Our aim is a mean nearest-neighbour distance of 2.4139 Å for SiGe5 (I-4m2), within 0.0020 Å, by choosing the pressure. We find the right setting through rev-vdW-DF2 calculations done with VASP 6.6.1. Keep in mind that runs are possible at 0, 1.5, 3 and 4.5 GPa and at no other settings.

A first run at 0 GPa gives a value of 2.4474 Å. The result is too high. Physics helps with the next choice here: pressure usually brings the atoms closer together. Following this, we move to 1.5 GPa, which gives 2.4299 Å. Fitting a straight line to the last two points, we expect the target at roughly 2.9 GPa. The closest available choice, 3 GPa, yields 2.4144 Å. The result is within the tolerance of the target value, so no further runs are needed. In total the search took three runs.